Calculations with PET-OMAD-S in UPET are used to find the share of Si replaced by Sn at which the volume per atom of Si (diamond) equals 34.45 Å³ within 0.70 Å³. The available settings are 0, 37.5, 62.5, 75 and 100 %. No other setting can be run.

A first run at 0 % yields 20.05 Å³. Since the first run already used an end setting and fell short, the remaining candidates all lie on one side of it. Of these, 62.5 % was tried next and gave 28.75 Å³.

The last step went the right way but not far enough, so 75 % comes next. It gives 30.65 Å³. Right direction, too small a step. The next run, at 100 %, gives 34.80 Å³. That result is within the tolerance, and the search stops after four runs.